### Finding the biaxial strain in the (0001) plane that gives Zr2SN2 (P-3m1) its desired Poisson's ratio

The aim here is to find the biaxial strain in the (0001) plane at which Zr2SN2 (P-3m1) attains a Poisson's ratio of 0.298, to within 0.002. The answer comes from calculations with PBEsol, run in Quantum ESPRESSO. Calculations are available only at the following settings: -1.5, 0, +1.5 and +3 %.

The search begins at 0 %, where the result is 0.287. The value falls short of the target. Since one point alone gives no direction, a further run follows at +1.5 %, yielding 0.276. Drawing a straight line through the last two points places the target near −1.5 %. The run is made at −1.5 %, the nearest possible setting, and returns 0.298. This meets the target within the tolerance, and three runs were needed in all.